# Looking through crystals that contain sulfur for a target value of mean nearest-neighbour distance

Question: which of 10 crystals that contain sulfur has a mean nearest-neighbour distance of 2.338 Å, within 0.010 Å? The mean nearest-neighbour distance is calculated for one candidate at a time, with PET-OMat-S in UPET 0.3.1. Candidates with their known mean atomic mass:

| candidate | structure | mean atomic mass (u) |
|---|---|---|
| NaTiS2 | R-3m | 34 |
| ZnS | P4_2/mnm | 49 |
| TaPbS2 | P6_3/mmc | 113 |
| CdCu2SiS4 | I-4 | 49 |
| ZnPb2SeS2 | P-3m1 | 104 |
| NbMn2AlS6 | R3 | 42 |
| WS3 | P6/mmm | 70 |
| Cd3Ni3S4 | Pm | 64 |
| PdSnTe2S2 | P2/m | 91 |
| Zn2Cd2TeS3 | P3m1 | 72 |

Among crystals that contain sulfur, a higher mean atomic mass mostly goes with a larger mean nearest-neighbour distance, according to earlier results. The choice follows this. For TaPbS2, taken first, the mean nearest-neighbour distance is 2.611 Å. Since the value is too high, a crystal with a lower mean atomic mass is chosen next. This is Zn2Cd2TeS3, with 72 u, and it gives 2.483 Å. The result is above target. Next comes ZnS, whose mean atomic mass is lower at 49 u, and it gives 2.332 Å. This crystal fits the target, and the search ends after three runs.